## Tuning the minimum direct gap of In7As2P5 (R3m) through the strain along [0001] under uniaxial stress

Which strain along [0001] under uniaxial stress brings the minimum direct gap of In7As2P5 (R3m) to 0.32 eV, within 0.01 eV? WC calculations in SIESTA give the answer. The structures were relaxed beforehand with PBEsol, a different method. Settings are limited to -2.4, -1.2, 0 and +1.2 %.

Starting at 0 % gives 0.24 eV. The result is too low. To find the direction, a second run is made at −1.2 %, which gives 0.32 eV. This meets the target of 0.32 eV within tolerance, and no further runs are needed.